**Picking one of the crystals of four elements by its band gap**

Which of 12 crystals of four elements has a band gap of 1.28 eV, within 0.10 eV? We calculate the band gap with revPBE in Quantum ESPRESSO, one candidate at a time. The crystal structures had been relaxed beforehand with r2SCAN. We already know the mean atomic mass of all candidates, as the following table shows.

| candidate | structure | mean atomic mass (u) |
|---|---|---|
| ZnIn4CdO8 | F-43m | 55 |
| Sc3AlInN5 | Cmcm | 35 |
| ZrHf3AsC3 | Pmmm | 92 |
| Sc6AlIn3N10 | Amm2 | 39 |
| CaMgMn3O8 | Cm | 27 |
| HfSi2GeO8 | P1 | 36 |
| Hf6Al2CN | C2/m | 115 |
| La2InAgSb4 | P-4m2 | 123 |
| NaLaZr2O6 | Amm2 | 44 |
| MgCd2HgS4 | P3m1 | 72 |
| Hf2V2Si3Ge | Pm | 77 |
| TiRuMo2N2 | Imm2 | 61 |

Among crystals of four elements, a higher mean atomic mass usually goes with a smaller band gap, according to earlier results. This helps us decide which candidate to try next.

1. Starting with HfSi2GeO8, we find a band gap of 4.13 eV.
2. We are too high, which points to a crystal with a higher mean atomic mass. With 92 u, ZrHf3AsC3 fits, and it gives 0.00 eV.
3. A straight line through the last two results puts the target at a mean atomic mass of about 75 u. Of the candidates left, Hf2V2Si3Ge comes nearest (77 u), and it gives 0.00 eV.
4. Too low. The next candidate should have a lower mean atomic mass, so we pick NaLaZr2O6, with 44 u, and get 3.48 eV.
5. Drawing a straight line through the last two results, we expect the target near a mean atomic mass of 65 u. The closest remaining candidate is TiRuMo2N2, at 61 u, which gives 0.00 eV.
6. Joining the last two results with a straight line points to a mean atomic mass of about 55 u. Among the remaining crystals, ZnIn4CdO8 is closest with 55 u. It yields 1.27 eV.

That makes this crystal the one we wanted, and the search is done.